The question is at which strain along [001] under uniaxial stress the transverse strain of SiO2 (rutile) reaches -0.487 %, within 0.100 %. I answered it with MACE-MPA-0 calculations in MACE 0.3.16. Only the following settings are available for the runs: -3, -1.5, +1.5 and +3 %.

A first calculation at -3 % comes out at 1.038 %. The value so far is too high. Since a crystal that is stretched in one direction usually shrinks across it, the next setting to try is -1.5 %, and that gives 0.510 %. Drawing a straight line through the last two points puts the target near +1.3 %. The closest setting I can use is +1.5 %, and it gives -0.495 %. The result is within the tolerance around the target, which ends the search after three runs.